**A screen of point defects in crystals that contain silicon for a chosen maximum gap near the Fermi level**

The goal is a maximum gap near the Fermi level of 1.6 eV, within 0.1 eV, among 13 point defects in crystals that contain silicon. Each candidate is calculated in turn, using PBEsol in the unnamed plane-wave code. Earlier calculations give the distance to the site's neighbours of each candidate, listed below.

```
candidate,crystal structure,defect,mean distance to neighbours (Å)
TiSi2O6,C222,"Ta-doped, cell of 36 atoms",1.897
SiC,R3m,"Sn-doped, cell of 40 atoms",2.074
ZnCdSi2As4,I-4,"Hg-doped, cell of 64 atoms",2.610
Ca2SiO4,I4/mmm,"Se-doped, cell of 35 atoms",2.309
MgGa2SiN4,I-42m,"Ge-doped, cell of 40 atoms",1.912
CdCu2SiTe4,I-42m,"As-doped, cell of 32 atoms",2.406
ScInSi2O7,C2,"Pb-doped, cell of 44 atoms",2.354
ZnSiO3,Imm2,8.33% N,1.806
CdSiSnO5,C2/c,"Ga-doped, cell of 32 atoms",1.837
Ca3SiO,Imma,12.5% S,2.564
SiGeSnN4,Pm,"In-doped, cell of 28 atoms",2.063
Cd2SiGeO6,R3,"Ga-doped, cell of 40 atoms",1.987
HfSiC2,P6_3mc,"6.25% As, +0.8% biaxial strain in the (0001) plane",2.444
```

Guiding the search is a trend seen earlier in point defects in crystals that contain silicon, whose members with a larger distance to the site's neighbours mostly show a smaller maximum gap near the Fermi level.

1. We start with Ga-doped CdSiSnO5, which gives 2.1 eV.
2. The value lies above the target. Next is Ge-doped MgGa2SiN4, whose distance to the site's neighbours of 1.912 Å is larger, and it gives 2.6 eV.
3. Against expectation, Ge-doped MgGa2SiN4 took the value away from the target. Clearly more than distance to the site's neighbours matters here, and the search goes on. With the result too high, we turn to Sn-doped SiC, which has a larger distance to the site's neighbours (2.074 Å). Result: 1.7 eV.

The search is therefore over: this crystal meets 1.6 eV.